Finding the biaxial strain in the (111) plane that gives CsKTeCl6 (F-43m) the wanted effective hole mass

For CsKTeCl6 (F-43m), I look for the biaxial strain in the (111) plane that brings the effective hole mass to 2.564 mₑ, with a tolerance of 0.010 mₑ. Each run is a PBE calculation in Quantum ESPRESSO. I can only run the calculation at the following settings: 0, +1.5, +3 and +4.5 %.

The first run, at 0 %, gives 2.393 mₑ. The first run sat at one end of the available settings and fell short. That leaves me settings on one side only. The next is +3 %, and it gives 2.569 mₑ. That meets the tolerance, and the search is complete. To hit 2.564 mₑ exactly, interpolation between the runs points to about +2.91 %.